# The band gap of crystals that contain tin: locating a target value

This example searches among 12 crystals that contain tin. The goal is a band gap of 0.521 eV, within 0.080 eV. Each run calculates one candidate with GLLB-SC in GPAW. Before these calculations, the structures had been relaxed with r2SCAN+rVV10. Each candidate comes with a known mean atomic mass, shown in the table.

| candidate | structure | mean atomic mass (u) |
|---|---|---|
| SnPS3 | R-3 | 49.17 |
| Sn3Sb6Te7Se5 | P1 | 113.08 |
| Sn4Se3S | Pm | 92.98 |
| Sn4Te2SeS | Pm | 105.13 |
| SnPbO2 | Pma2 | 89.48 |
| Ge2Sn2Te3Se | Pm | 105.56 |
| Sn8Te5S3 | Cm | 105.24 |
| ZnSnO2 | P4mm | 54.02 |
| SnSe | Pnma | 98.84 |
| Ge5Sn3Se4S4 | Pm | 72.71 |
| HfSnO3 | R-3 | 69.04 |
| Ge7SnSe8 | Cm | 78.68 |

Earlier results for crystals that contain tin show that those with a higher mean atomic mass mostly have a smaller band gap. We use this to choose the next candidate.

For Ge2Sn2Te3Se, the first candidate, we get 0.704 eV.

The result lies above the target. So we turn to Sn3Sb6Te7Se5, which has a higher mean atomic mass of 113.08 u. Its value is 0.508 eV.

This crystal is the one we were looking for.